### A screen of crystals that contain fluorine by minimum direct gap

Among 11 crystals that contain fluorine, one was sought with a minimum direct gap of 2.66 eV, within 0.20 eV. The PBE calculations, run in FLEUR, took one candidate at a time. Before these calculations, the crystal structures had been relaxed with r2SCAN.

The mean atomic mass was already known for every candidate, as the table below lists.

| candidate | structure | mean atomic mass (u) |
|---|---|---|
| CaF2 | fluorite | 26.02 |
| NaSbF4 | R-3m | 36.79 |
| BaClF | P4/nmm | 63.93 |
| SnPbCl2F2 | P4mm | 72.47 |
| SrClF | P4/nmm | 47.36 |
| BaSrCl2F2 | Imma | 55.64 |
| ScF3 | ReO3 type | 25.49 |
| KF | rock salt | 29.05 |
| CaClF | P4/nmm | 31.51 |
| CsTlF3 | Fm-3m | 78.86 |
| SnPbBr2F2 | P4mm | 87.29 |

The choice of candidates drew on a pattern seen earlier in crystals that contain fluorine: where the mean atomic mass was higher, the minimum direct gap was mostly smaller.

The search began with BaClF, which gave 5.43 eV. Too high, and the search moved to a higher mean atomic mass, choosing SnPbBr2F2 (87.29 u), which gave 2.28 eV. The last two points, on a straight line, placed the target at a mean atomic mass of about 84.47 u. Among those left, CsTlF3 with 78.86 u came closest. Its result was 2.68 eV. That was close enough to 2.66 eV, so this crystal was the one the search had been looking for. It took three runs.